Among 9 films with (110) faces that contain nitrogen, we looked for a crystal whose minimum direct gap came to 0.82 eV, to within 0.08 eV, running PBEsol in VASP for one candidate at a time.

Earlier calculations had already given us the mean nearest-neighbour distance of all the candidates. They are listed here.

```
candidate	crystal structure	film	mean nearest-neighbour distance (Å)
ScAlN2(110)	P4/mmm	4.3 Å	2.040
Mg2Si3GeN6(110)	–	10 Å, Ge at the surface	1.792
InAlN2(110)	I-42d	8.3 Å	1.916
Sc2GaInN4(110)	P4/mmm	4.5 Å	2.124
Sc3AlInN5(110)	I4mm	8.9 Å	2.113
ScIn2N3(110)	–	11 Å, Sc at the surface	2.086
YScInN3(110)	I4mm	7.0 Å	2.238
GaIn2N3(110)	–	11 Å, Ga at the surface	2.035
TaNO(110)	C2/m	3.7 Å	1.907
```

The choice was guided by earlier results for films with (110) faces that contain nitrogen, where those with a larger mean nearest-neighbour distance mostly had a smaller minimum direct gap. We picked TaNO(110) to start with, and it came out at 2.41 eV. That was too high, so the next crystal had a larger mean nearest-neighbour distance. It was YScInN3(110), with 2.238 Å, and it gave 0.86 eV. This was the crystal we wanted, so we stopped there.